## Setting the density of W3MoS8 (P-6m2) by varying the biaxial strain in the (0001) plane

Which biaxial strain in the (0001) plane gives W3MoS8 (P-6m2) a density of 7.413 g/cm³, allowing 0.020 g/cm³? The answer comes from calculations with PBE+D3(BJ), run in the unnamed plane-wave code. Runs can only be done at -2.25, -1.5, -0.75 and 0 %. Nothing in between is available.

The first run, at −1.5 %, gives 7.372 g/cm³. We know that stretching a crystal usually lowers its density. With the value so far too low, the next setting to try is −2.25 %. It gives 7.465 g/cm³. Settings −2.25 % and −1.5 % are neighbours, and their results enclose 7.413 g/cm³. Both miss the tolerance. The best available choice is −1.5 %, giving 7.372 g/cm³, while a straight line between the two results crosses the target at about −1.83 %.